Which of the crystals of space group I4mm has the wanted transverse speed of sound?

Which of 13 crystals of space group I4mm has a transverse speed of sound of 3.8 km/s, within 0.1 km/s? To answer this, we calculate the transverse speed of sound with PET-MAD-S 1.6 in UPET 0.3.1, one candidate at a time.

For each candidate we already know the mean atomic mass, as the following table shows.

| candidate | mean atomic mass (u) |
|---|---|
| WSiGe | 94.9 |
| HfNbVN3 | 60.7 |
| InCu2Au2Sn | 125.8 |
| CdIrSi3 | 77.8 |
| BaCu2AsP | 74.1 |
| Cd5TeSe2S2 | 91.2 |
| SrPd2GeAs | 89.6 |
| AlWBi | 139.9 |
| Zr3HfIn4N8 | 64.0 |
| TiTaNbC3 | 59.6 |
| NbW2Si5Ge | 74.8 |
| ZrHfCu | 111.1 |
| SnP | 74.8 |

The choice is guided by earlier results for crystals of space group I4mm. In these, a higher mean atomic mass mostly comes with a lower transverse speed of sound.

We begin with SnP. Its transverse speed of sound comes out as 2.6 km/s.

Below the target: a lower mean atomic mass is needed, and TiTaNbC3, at 59.6 u, gives 4.3 km/s.

A linear estimate from the two most recent results suggests a mean atomic mass of roughly 64.1 u. The closest candidate left is Zr3HfIn4N8, at 64.0 u, which yields 3.8 km/s.

With this result the search ends: this crystal is the one that was looked for.